## Selecting a crystal by its surface energy from among films that contain tungsten

We search 10 films that contain tungsten for one whose surface energy equals 1.43 J/m² within 0.09 J/m². Each candidate requires a calculation with r2SCAN, carried out in VASP 6.6.1. For each candidate, the mean nearest-neighbour distance has already been calculated. These values are collected in the following table.

| candidate | crystal structure | film | mean nearest-neighbour distance (Å) |
|---|---|---|---|
| ReW2(001) | Fmmm | 19.9 Å | 2.683 |
| CaWO4(101) | I4_1/a | 9.5 Å | 1.885 |
| TaWMo(100) | Fmm2 | 7.9 Å | 2.616 |
| TaW(100) | Cmmm | 9.6 Å | 2.703 |
| WMoC(100) | Pca2_1 | 12.1 Å | 2.081 |
| WMo2C3(010) | Cm | 7.2 Å | 2.115 |
| RuWO4(100) | Cmmm | 10.2 Å | 1.922 |
| TaWO4(010) | Cmmm | 7.0 Å | 1.958 |
| Ti2TaW3(11-20) | P3m1 | 6.7 Å | 2.682 |
| ZrWSi2(010) | Pmc2_1 | 14.9 Å | 2.487 |

Earlier results for films that contain tungsten show that those with a larger mean nearest-neighbour distance mostly have a higher surface energy. This guides the choice of the next candidate.

The search opens with TaWMo(100). Its surface energy is 3.71 J/m². The result exceeds the target. The next candidate therefore has a smaller mean nearest-neighbour distance: CaWO4(101) (1.885 Å), which gives 0.70 J/m². A linear estimate from the last two results suggests a mean nearest-neighbour distance of about 2.062 Å. The closest remaining candidate is WMoC(100), at 2.081 Å, which yields 3.14 J/m². The last two results indicate, by a linear estimate, a mean nearest-neighbour distance of roughly 1.944 Å. Among those left, TaWO4(010) with 1.958 Å is nearest, and its result is 1.38 J/m². This agrees with the target of 1.43 J/m² within the tolerance, which identifies the crystal sought after four runs.